Selecting among crystals of space group Amm2 that contain molybdenum by their transverse speeds of sound

Which of 8 crystals of space group Amm2 that contain molybdenum reaches a transverse speed of sound of 1.461 km/s within 0.100 km/s? I address this with SevenNet-0 calculations in SevenNet, one candidate after another. The table gives the volume per atom of every candidate, as obtained in earlier calculations.

```
candidate     volume per atom (Å³)
TaW3Mo2                       16.4
Nb3Mo2CN4                     10.9
CoCu2Mo                       12.6
Nb3Mo2C2N3                    11.0
Ta2Nb2WMoP6                   15.4
NbW4MoSi8Ge4                  14.5
TaCo5IrMo                     12.3
Ta3WMo2                       17.1
```

In earlier results for crystals of space group Amm2 that contain molybdenum, candidates with a larger volume per atom mostly showed a lower transverse speed of sound. I choose the next candidate accordingly.

For the first candidate, Ta2Nb2WMoP6, the calculation gives 2.772 km/s. The result exceeds the target. I therefore choose Ta3WMo2, whose volume per atom is larger at 17.1 Å³, and obtain 1.526 km/s. The value agrees with 1.461 km/s within the tolerance, so this crystal is the answer to the search.